Finding the biaxial strain in the (001) plane that gives Mg3ZnO4 (P4/mmm) a chosen bulk modulus

The aim is to find the biaxial strain in the (001) plane at which Mg3ZnO4 (P4/mmm) has a bulk modulus of 186 GPa, within 1 GPa. Each run is a PBEsol calculation in Quantum ESPRESSO. The available settings are -2.4, -1.6, -0.8 and 0 %, and no others can be run.

The first run, at -0.8 %, gives 172 GPa.

The value lies below the target. Since the direction is not yet known, a second run follows at -1.6 %. It gives 179 GPa.

A linear estimate from the last two runs points to about -2.40 %. The closest setting on offer is -2.4 %. It gives 185 GPa.

With 185 GPa at -2.4 %, the target of 186 GPa is met. In total, three runs were made.